Search over biaxial strain in the (11-20) plane for a target volume per atom of InCuO2 (R-3m)

It is to be determined at which biaxial strain in the (11-20) plane the volume per atom of InCuO2 (R-3m) is 13.60 Å³, with a tolerance of 0.02 Å³. PBEsol+D3 calculations in SIESTA are used for this. The choice of setting is confined to -1.6, -0.8, 0, +0.8 and +1.6 %, as runs cannot be performed anywhere else.

A first run was made at 0 %, giving 13.70 Å³. The result so far is too high. Given that stretching a crystal usually gives it more volume, the appropriate next setting is -0.8 %, and the value obtained with it is 13.60 Å³. The value is accepted, since it falls within the tolerance of the target. The search ends after two runs.